**Search over biaxial strain in the (001) plane for the mean nearest-neighbour distance of AlCu (C2/m)**

For AlCu (C2/m), the biaxial strain in the (001) plane is sought at which the mean nearest-neighbour distance equals 2.4554 Å to within 0.0006 Å. The runs are done with r2SCAN in VASP. The available settings are limited to 0, +0.75, +1.5 and +2.25 %.

The search starts at 0 %, which gives 2.4468 Å. So far the value was too low. The next setting, +0.75 %, lies on the side indicated by the fact that stretching a crystal usually moves its atoms apart. Its result was 2.4513 Å. By a straight line through the two latest values, the target lies at about +1.43 %. At +1.5 %, the nearest setting, the result is 2.4550 Å. The value is close enough to the target, so no further run is needed. The search took three runs.